At which biaxial strain in the (001) plane does AlInP2 (P-4m2) have a band gap of 2.49 eV, within 0.01 eV? To be answered by GLLB-SC calculations in GPAW. Geometry from a prior relaxation with PBE. Runs are available only at -1, -0.5, 0, +0.5 and +1 %.

Start at 0 %. Result: 2.62 eV.

Above target, direction unknown from one point. Second run at -0.5 % gives 2.55 eV.

A line through the last two results gives about -0.93 %. Nearest setting is -1 %, result 2.49 eV.

The result is close enough to 2.49 eV. Search ends.